For MnS (wurtzite) we seek the pressure that brings its maximum lasting d-shell moment to 4.35 μB, allowing a tolerance of 0.02 μB. The calculations are run with PBEsol+DMFT in w2dynamics 1.1.5 on the bands of Quantum ESPRESSO 7.5. All geometries were taken from earlier relaxations with PBEsol. The DMFT results are for the paramagnetic state at 600 K. The settings at which a run can be made are 0, 1.5, 3, 4.5 and 6 GPa, and none besides.

The first run, at 0 GPa, gives 4.46 μB. The opening run, at an extreme setting, gave too high a value. That leaves settings on a single side. Next is 3 GPa, with a result of 4.36 μB. This meets the target of 4.35 μB within the tolerance, and the search ends after two runs.